Which of 14 crystals that contain titanium has a formation energy of -1.67 eV/atom, within 0.10 eV/atom? The formation energy is calculated with PBE in Quantum ESPRESSO, one candidate at a time.

Table of mean nearest-neighbour distances for the candidates, taken from earlier calculations:

```
candidate           mean nearest-neighbour distance (Å)
TiTaC2 (R-3m)                                    2.1989
HfTiN (Cmmm)                                     2.1408
ZrTi3O8 (P-4m2)                                  1.9812
Hf3TiO8 (I-42m)                                  1.9830
TiPd3 (Cu3Au type)                               2.7764
TiCo2Ag (P-6m2)                                  2.5478
MgTi2ZnO6 (R3)                                   1.8992
TiV2WGe8 (C222)                                  2.5916
HfTi3N4 (P4/mmm)                                 2.1040
BaTi2PbO6 (P4mm)                                 2.0203
Na2Ti3Cl8 (R-3m)                                 2.5811
ZrTi3Si4 (Cc)                                    2.5015
ZrTiSn2O6 (Fm-3m)                                2.1580
ZrTiGe2 (P4/mmm)                                 2.6752
```

For crystals that contain titanium, a larger mean nearest-neighbour distance has mostly gone with a higher formation energy in earlier results. This guides the choice here.

The first crystal calculated is ZrTi3O8, giving -3.11 eV/atom.

The value is too low, so the next pick has a larger mean nearest-neighbour distance. ZrTi3Si4, with 2.5015 Å, gives -0.79 eV/atom.

From a linear estimate the target should lie at a mean nearest-neighbour distance of about 2.3041 Å. The nearest candidate still untried is TiTaC2, at 2.1989 Å, which gives -0.83 eV/atom.

Since the last result is too high, tried Hf3TiO8 (a smaller mean nearest-neighbour distance, 1.9830 Å) and got -3.36 eV/atom.

Linear estimate from the last two results: target near a mean nearest-neighbour distance of 2.1272 Å. Closest remaining candidate is HfTiN (2.1408 Å). Result: -1.28 eV/atom.

A straight line through the last two results puts the target at a mean nearest-neighbour distance of about 2.1112 Å. Nearest of those left is HfTi3N4, at 2.1040 Å, and it gives -1.72 eV/atom.

This is the crystal sought (target -1.67 eV/atom). Search stopped after six runs.